Among 10 crystals of space group P4/mmm, which reaches a volume per atom of 12.9 Å³ to within 0.2 Å³? Calculations with SevenNet at the SevenNet-0 level, one crystal at a time, decide it. Known values of the mean atomic mass for the candidates:

```json
[
  {"candidate": "Ba2TiVO6", "mean atomic mass (u)": 46.95},
  {"candidate": "Au4BrCl3", "mean atomic mass (u)": 121.77},
  {"candidate": "BaHf3O6", "mean atomic mass (u)": 76.88},
  {"candidate": "NbW3", "mean atomic mass (u)": 161.11},
  {"candidate": "BaTi3O6", "mean atomic mass (u)": 37.69},
  {"candidate": "Al2CuIrRu2", "mean atomic mass (u)": 85.31},
  {"candidate": "SrSc2HfO6", "mean atomic mass (u)": 45.20},
  {"candidate": "Sr2LaNbO6", "mean atomic mass (u)": 50.30},
  {"candidate": "BaZr3O6", "mean atomic mass (u)": 50.70},
  {"candidate": "BaCaV2O6", "mean atomic mass (u)": 37.53}
]
```

For crystals of space group P4/mmm, earlier results mostly pair a higher mean atomic mass with a larger volume per atom, and this guides the search. First up is BaTi3O6: 12.1 Å³. Below the target, hence BaZr3O6 next, whose mean atomic mass of 50.70 u is higher. Result: 14.6 Å³. A straight line through the last two results puts the target at a mean atomic mass of about 41.85 u. Closest among those left is SrSc2HfO6 (45.20 u), which gives 12.8 Å³. The target, 12.9 Å³, is met within tolerance, so the search ends with this crystal after three runs.